### Search over share of Pd replaced by Au for the target lattice parameter c of PdPt4 (R-3m)

This memo records a search for the share of Pd replaced by Au at which PdPt4 (R-3m) has a lattice parameter c of 11.4699 Å, within 0.0100 Å, using PBEsol in SIESTA. The set of permitted settings is 0, 33.3, 66.7 and 100 %. Runs outside this set are not possible.

At 66.7 %, the first result is 11.5533 Å.
Since the result exceeds the target and a single point gives no direction, a probe at 100 % follows. It returns 11.6171 Å.
From a straight line through the two latest results, the target falls at roughly 23 %. The closest available setting is 33.3 %. It yields 11.4721 Å.
This satisfies the tolerance, so no further runs are needed. Total: three runs.